Finding the biaxial strain in the (001) plane at which Si3Ge5Sn2 (Imm2) reaches a given mean nearest-neighbour distance

A value of the biaxial strain in the (001) plane is looked for at which the mean nearest-neighbour distance of Si3Ge5Sn2 (Imm2) lies within 0.001 Å of 2.432 Å. The calculations are done in UPET 0.3.1 with PET-OMAD-S. The choice of settings is limited, since a run can be set up only at -2, -1, 0, +1 and +2 %.

The first run is made at 0 %, and a value of 2.439 Å is obtained. So far the result is too high. It is known that stretching a crystal usually moves its atoms apart. Accordingly, -2 % is tried next, and 2.425 Å is obtained.

By a linear estimate through the last two points, about -1.0 % would be needed. The run is therefore made at -1 %, the nearest available setting, and gives 2.432 Å. The required accuracy has been reached, and the search is finished with three runs.

A complete list of the runs, in the order in which they were made, is given below.

```
strain (%)  mean nearest-neighbour distance (Å)
0                                         2.439
-2                                        2.425
-1                                        2.432
```